## Fe2Co5Ni (P4/mmm): the strain along [001] under uniaxial stress that gives a chosen transverse strain

Goal: the strain along [001] under uniaxial stress at which the transverse strain of Fe2Co5Ni (P4/mmm) reaches 0.712 %, within 0.070 %. Calculations use PBEsol in VASP. The available settings are -2, -1, +1 and +2 %. No others can be run.

Starting point: +2 %. Result: −0.634 %. The value so far is too low. It is known that a crystal that is stretched in one direction usually shrinks across it. So the next setting is +1 %. It gives −0.316 %. Drawing a straight line through the two latest runs points to about −2.2 %. So the next run is at −2 %, which gives 0.745 %. This lies within the tolerance. The search ends.